### Adjustment of share of Te replaced by S toward a set density for CdTe (zinc blende)

At which share of Te replaced by S does the density of CdTe (zinc blende) come to 5.203 g/cm³, within 0.050 g/cm³? This was answered with Stillinger-Weber calculations in LAMMPS. Runs were possible only at 0, 25, 50, 75 and 100 %.

A first calculation at 50 % returned 5.479 g/cm³. One run above the target left the direction open, so the next was made at 100 %. It gave 4.830 g/cm³.

A straight line through the last two runs reached the target at about 71 %. The nearest available setting, 75 %, gave 5.184 g/cm³. As this lay within the tolerance, the search stopped here, having used three runs.